# What pressure brings H4C4NO (C2/c) to the wanted minimum direct gap

We look for the pressure that brings the minimum direct gap of H4C4NO (C2/c) to 3.84 eV, allowing a deviation of 0.01 eV. Each run uses HISS in the unnamed code. The geometry of each crystal was taken from a previous relaxation with r2SCAN+D3(BJ). The available settings are 0, 1.5, 3 and 4.5 GPa, and no other values can be run.

The first run, at 0 GPa, gives 3.95 eV. Next comes 3 GPa, which gives 3.75 eV. It is chosen because the first run, made at the extreme setting, gave a value that was too high, so only settings on the opposite side are left to try. From a straight line through the two latest points, the target should be near 1.7 GPa. At 1.5 GPa, the nearest possible setting, we get 3.84 eV. This meets the target: at 1.5 GPa we obtain 3.84 eV, after three runs in total.